At what biaxial strain in the (0001) plane is the minimum direct gap of GaAlAs2 (R3m) 1.01 eV, to within 0.01 eV? We find out with PBE+D3(BJ) calculations in CP2K 2026.2. The crystal structures come from an earlier relaxation with PBEsol. Runs are possible only at -2.4, -1.6, -0.8 and 0 %.

A run at -2.4 % opens the search with 1.09 eV.

The first run uses the setting at one end of the range and gives a value that is too high. Only settings on one side remain, so -0.8 % comes next. It gives 1.01 eV.

That is within the tolerance. The search ends after two runs.